The search covers 10 crystals of four elements for a bulk modulus of 77.51 GPa ± 5.00 GPa. Each candidate is calculated separately with PET-OMat-S in UPET.

For each candidate, the mean nearest-neighbour distance is available from earlier calculations. The values are as follows.

| candidate | structure | mean nearest-neighbour distance (Å) |
|---|---|---|
| Pd2PtIrSi4 | Pm | 2.43 |
| Nb3CoNi4Si4 | Pm | 2.38 |
| ZrTi2CoSi4 | Pm | 2.43 |
| Al4InAs2P3 | Cm | 2.43 |
| V2MoSnO8 | Immm | 1.97 |
| CaCdFe4O8 | R3m | 2.02 |
| AlInCo2Cu2 | P-6m2 | 2.44 |
| Ca2TaVO6 | P4/mmm | 2.14 |
| Al4GaAsP4 | Cm | 2.39 |
| TaWMoC2 | R3m | 2.15 |

Among crystals of four elements, a larger mean nearest-neighbour distance has mostly gone with a lower bulk modulus in earlier results. The search uses this to choose candidates.

1. The search starts with Al4InAs2P3: bulk modulus is 71.04 GPa.
2. The result is below target. Next is Al4GaAsP4, with a smaller mean nearest-neighbour distance of 2.39 Å, giving 77.87 GPa.

That meets the target within the tolerance. This crystal is the one sought, and the search ends here.